### Biaxial strain in the (001) plane needed for a given volume per atom in Zr3Ru2WSi3 (Amm2)

For Zr3Ru2WSi3 (Amm2), the biaxial strain in the (001) plane is sought at which the volume per atom comes to 16.4 Å³ (within 0.1 Å³). The runs use PET-OMAD-S in UPET 0.3.1. Runs are possible only at the following settings: -1.5, 0, +1.5 and +3 %.

The search starts at 0 %, which gives 15.8 Å³. The result so far is too low. As stretching a crystal usually gives it more volume, the search moves to +1.5 %, which yields 16.1 Å³. The last two runs give a linear estimate of about +3.0 %. At +3 %, the nearest available setting, the result is 16.4 Å³. The target 16.4 Å³ is met within the tolerance, and the search ends.